This page records a search among 16 crystals of three elements for a minimum direct gap of 3.543 eV (tolerance 0.200 eV). Calculations were done one by one with r2SCAN in VASP 6.6.1. All structures come from an earlier relaxation with r2SCAN+D3(BJ). I had the mean atomic mass for every candidate beforehand. Here it is:

| candidate | structure | mean atomic mass (u) |
|---|---|---|
| H2C7S6 | P-1 | 19 |
| GeAsSe | Pnna | 76 |
| P8Se11O | P1 | 57 |
| Cu2SO4 | P2/c | 32 |
| ZrSnS4 | P2/m | 56 |
| SeCO | R3m | 36 |
| AlB7N8 | P-6m2 | 13 |
| ZrNCl | R-3m | 47 |
| CSO | R3m | 20 |
| SnPbI6 | R3 | 136 |
| AsPTe3 | C2/m | 98 |
| Sb2Te2S | Cm | 106 |
| Sn2SeS3 | Cm | 69 |
| AgC2N3 | Cmcm | 29 |
| Bi3SbTe6 | R3m | 151 |
| HfTiS4 | P2/m | 59 |

Among crystals of three elements, a higher mean atomic mass has mostly gone with a smaller minimum direct gap in earlier results, so I let that guide which candidate to try. I began with CSO and got 5.245 eV. Too high. I moved to Sn2SeS3, whose mean atomic mass is higher at 69 u, and got 1.575 eV. A straight line through the last two results puts the target at a mean atomic mass of about 43 u. The nearest candidate left is ZrNCl (47 u), and it gives 2.459 eV. Too low. I moved to AgC2N3, whose mean atomic mass is lower at 29 u, and got 3.428 eV. This is the crystal I was looking for, so the search ends here.